We search 17 crystals of three elements for a mean nearest-neighbour distance of 1.953 Å within 0.030 Å, running PBEsol in the unnamed code on one candidate after another.

Below, the table shows the mean atomic mass already available for all candidates.

| candidate | structure | mean atomic mass (u) |
|---|---|---|
| Ni5GeAs | P4/mmm | 63 |
| Hf3TiO8 | Pmm2 | 59 |
| HfV3Co4 | Im-3m | 71 |
| TiAlCu2 | Heusler | 50 |
| CaInAs | R3m | 77 |
| Al5In3N8 | Pm | 37 |
| Al2Fe6C | P4/mmm | 45 |
| HfNbB2 | Pmn2_1 | 73 |
| YAlO3 | Imma | 33 |
| ZnAgPt2 | Pmmm | 141 |
| ZnCr3N | Pm-3m | 47 |
| MgWS4 | P2/c | 56 |
| Ga6Sb5P | Pmm2 | 88 |
| CaPbO3 | R-3 | 59 |
| AlGaS5 | I-4 | 37 |
| TiVSi2 | P4/mmm | 39 |
| NaAgCl2 | Pmmm | 50 |

Earlier results for crystals of three elements show that a higher mean atomic mass mostly goes with a larger mean nearest-neighbour distance. This guides the choice of the next candidate. First, Ga6Sb5P yields 2.549 Å. Too high. The next choice is YAlO3, with a lower mean atomic mass of 33 u, and it returns 1.955 Å. This crystal meets the target of 1.953 Å, so the search ends after two runs.